Zr2HfNi3 (Amm2): finding the strain along [100] under uniaxial stress that gives the wanted mean nearest-neighbour distance

To find the strain along [100] under uniaxial stress at which the mean nearest-neighbour distance of Zr2HfNi3 (Amm2) comes to 2.6601 Å (within 0.0020 Å), I ran PBE calculations in GPAW. The available runs are at 0, +1.2, +2.4 and +3.6 %, and computing at any other setting was not possible.

The first run, at 0 %, gives 2.6477 Å. Here the physics helps: stretching a crystal usually moves its atoms apart. With the current value too low, the search moves to +2.4 %, giving 2.6732 Å. Based on a straight line through the previous two runs, about +1.2 % should do it. Running at +1.2 %, the nearest option, gives 2.6606 Å. With that, the target is met within tolerance and no further runs are needed.